## Required strain along [11-20] under uniaxial stress for a given transverse strain of HgSiPN (P3m1)

The question is at which strain along [11-20] under uniaxial stress the transverse strain of HgSiPN (P3m1) reaches −0.402 %, within 0.040 %. I answer it with PET-OMat-S calculations in UPET 0.3.1. For this check, calculations are possible at -1.5, -0.75, +0.75 and +1.5 % only, and I cannot add intermediate settings.

At −1.5 % the result is 0.391 %. It is known that a crystal that is stretched in one direction usually shrinks across it. The value I have is too high, so I stepped to +0.75 % on the appropriate side and obtained −0.197 %.

A linear estimate from the last two points puts the target near +1.53 %. I ran the closest setting, +1.5 %, and got −0.386 %. That meets the target within tolerance. I ended the search after three runs.